The question here is at which biaxial strain in the (0001) plane the density of GaAlN2 (R3m) reaches 4.86 g/cm³, within 0.01 g/cm³. Calculations with PBEsol in VASP 6.6.1 are used to answer it. Calculations are available only at the following settings: -1.6, -0.8, 0, +0.8 and +1.6 %.

A first calculation at 0 % yields 4.74 g/cm³.

The value so far is too low. Since stretching a crystal usually lowers its density, the next setting to try is -1.6 %, which gives 4.86 g/cm³. This is close enough to 4.86 g/cm³ to end the search, which took two runs in total.